The density of AlGa5N6 (Cm) was calculated with VASP at the PBE level for several values of the pressure, until a value of 5.684 g/cm³ was reached within 0.010 g/cm³. The available settings are restricted to 0, 2.5, 5 and 7.5 GPa.

The first calculation, performed at 0 GPa, yielded 5.496 g/cm³.

The value obtained so far was too low. Since pressure raises the density, the search moved to 2.5 GPa, which gave 5.573 g/cm³.

A linear estimate from the previous two runs suggests 6.1 GPa. Accordingly, 5 GPa was chosen as the nearest available setting, yielding 5.647 g/cm³.

The direction of the last step was correct, but a larger change was needed. At 7.5 GPa, a value of 5.717 g/cm³ was found.

The target of 5.684 g/cm³ falls between the results obtained with 5 GPa and 7.5 GPa, which are neighbouring settings, yet neither result lies within the tolerance. The nearer value, 5.717 g/cm³, corresponds to 7.5 GPa. An estimate of approximately 6.3 GPa is obtained by linear interpolation.